The question here is which of 8 sheets that contain molybdenum has a minimum direct gap of 1.26 eV, within 0.06 eV, with the minimum direct gap calculated for one candidate at a time at the r2SCAN+D3(BJ)-ATM level in the unnamed code.

Earlier calculations provide the mean nearest-neighbour distance for every candidate, as summarised below.

| candidate | form | mean nearest-neighbour distance (Å) |
|---|---|---|
| MoPBr | single layer | 2.5093 |
| MoTeSe | 3 layers | 2.5904 |
| CdMoTeO6 | single layer | 1.8600 |
| MoS2 | single layer | 2.4022 |
| MoSeS | 4 layers | 2.4411 |
| NbReMoS6 | 2 layers | 2.3993 |
| MoTeS | single layer | 2.5228 |
| WMoSe4 | single layer | 2.5262 |

Earlier results for sheets that contain molybdenum point to a common trend: where the mean nearest-neighbour distance is larger, the minimum direct gap is mostly smaller. This relation guided the choice of candidates.

1. Beginning with WMoSe4, one obtains a minimum direct gap of 1.59 eV.
2. Because the last value is too high, MoTeSe is chosen next for its larger mean nearest-neighbour distance of 2.5904 Å, yielding 1.28 eV.

This crystal is therefore the one that was sought, and the search ended there.